Task: among 11 films that contain sulfur, find one with an electron affinity of 3.367 eV to within 0.100 eV. Candidates are calculated one after another with TPSS in VASP. The crystal structures were relaxed beforehand with r2SCAN.

The table below gives the band gap of each candidate, taken from earlier calculations.

| candidate | crystal structure | film | band gap (eV) |
|---|---|---|---|
| CsCSN(100) | Pnma | 8.2 Å | 4.4 |
| BeS(10-10) | wurtzite | 14.8 Å | 3.6 |
| ThSO(100) | P4/nmm | 5.9 Å | 2.6 |
| K2S(111) | antifluorite | 17.0 Å | 2.3 |
| Pb2SeS(100) | P4/nmm | 6.4 Å | 0.8 |
| Pb5Se2S3(010) | Immm | 12.2 Å | 1.3 |
| Mg2SeS(100) | Pmmn | 7.5 Å | 1.9 |
| Cd3SeS2(010) | Imm2 | 6.3 Å | 1.7 |
| CdPbTeS(11-20) | R3m | 8.4 Å | 1.3 |
| Zn3SeS2(11-20) | P3m1 | 7.7 Å | 2.5 |
| CdPb2S3(100) | Immm | 8.0 Å | 1.5 |

For films that contain sulfur, past results show band gap and electron affinity mostly moving in opposite directions: a larger band gap, a smaller electron affinity. That steers the search.

Cd3SeS2(010) goes first and gives 3.949 eV.

The last result is above the target, so the search moves to a larger band gap. K2S(111), with 2.3 eV, gives 0.840 eV.

A straight line through the last two results puts the target at a band gap of about 1.8 eV. Of those left, Mg2SeS(100) (1.9 eV) is closest, and it gives 3.350 eV.

That settles it: this is the crystal we were looking for.